Goal: one of 14 films that contain gallium with an ionisation energy of 5.6 eV, within 0.1 eV. Candidates are calculated singly with RPBE in GPAW. The geometries come from a prior relaxation carried out with PBEsol. Earlier calculations provide the band gap for all candidates, as follows.

<table>
<tr><th>candidate</th><th>crystal structure</th><th>film</th><th>band gap (eV)</th></tr>
<tr><td>GaIn2As2P(010)</td><td>Cm</td><td>8.3 Å</td><td>1.2</td></tr>
<tr><td>Ga2Te3(11-20)</td><td>R-3m</td><td>4.1 Å</td><td>1.1</td></tr>
<tr><td>AlGa2Sb2P(11-20)</td><td>P3m1</td><td>4.2 Å</td><td>1.5</td></tr>
<tr><td>Al2Ga4SbAsP4(11-20)</td><td>–</td><td>8 Å, As at the surface</td><td>1.0</td></tr>
<tr><td>AlGa3As2P2(010)</td><td>Cm</td><td>7.9 Å</td><td>1.2</td></tr>
<tr><td>GaInSbP(11-20)</td><td>R3m</td><td>8.4 Å</td><td>0.9</td></tr>
<tr><td>AlGa2AsP2(11-20)</td><td>P3m1</td><td>7.8 Å</td><td>1.3</td></tr>
<tr><td>GaInN2(010)</td><td>Cm</td><td>5.0 Å</td><td>0.7</td></tr>
<tr><td>GaN(10-10)</td><td>wurtzite</td><td>5.5 Å</td><td>2.0</td></tr>
<tr><td>AlGa2Sb3(010)</td><td>Imm2</td><td>19.5 Å</td><td>0.6</td></tr>
<tr><td>GaAlN2(11-20)</td><td>P3m1</td><td>9.4 Å</td><td>2.4</td></tr>
<tr><td>GaP(110)</td><td>zinc blende</td><td>3.8 Å</td><td>2.0</td></tr>
<tr><td>GaAlP2(11-20)</td><td>R3m</td><td>3.9 Å</td><td>2.1</td></tr>
<tr><td>Ga3InO6(100)</td><td>–</td><td>12 Å, In at the surface</td><td>2.2</td></tr>
</table>

I choose the next candidate using a trend seen earlier for films that contain gallium: where the band gap is larger, the ionisation energy is mostly higher as well.

My first run is for GaInSbP(11-20), and the result is 4.7 eV. Too low, so I move to a larger band gap and pick GaN(10-10) (2.0 eV). The result is 5.6 eV. With this crystal the search is complete after two runs.